Crystals of space group P3m1: search for a crystal with the required density

Calculations with PBE in GPAW were run one candidate at a time to find which of 13 crystals of space group P3m1 gives a density of 4.799 g/cm³ within 0.300 g/cm³. For all candidates, the mean atomic mass was available beforehand, as listed below.

```
candidate	mean atomic mass (u)
Li2ZnSi3	27.3
Si3GeC4	25.6
Ga2PN	46.1
Al2GaAsP2	43.4
CdHgAsCl	105.8
Ba2Ti3PbO9	51.3
Zn5CdSeS5	56.5
Ni2Pt2IrSi4	90.2
CuPd2Sn	98.8
Mg4TeSe3	57.7
AlIn2AsP2	65.6
Si3GeSn2C4	44.2
AlPtIr	138.1
```

Earlier results for crystals of space group P3m1 showed that those with a higher mean atomic mass mostly had a higher density. This trend was used to choose the next candidate.

The search started with Si3GeC4, which gave 3.870 g/cm³. Too low. The next candidate, Li2ZnSi3, had a higher mean atomic mass (27.3 u) and gave 2.877 g/cm³. Li2ZnSi3 did not follow the rule of thumb: its result moved away from the target. The mean atomic mass alone was therefore not decisive, and further candidates were calculated. With the result too low, the search moved to a higher mean atomic mass: Si3GeSn2C4 (44.2 u), which gave 4.941 g/cm³. The result met the target of 4.799 g/cm³ within the tolerance, so this was the crystal being sought.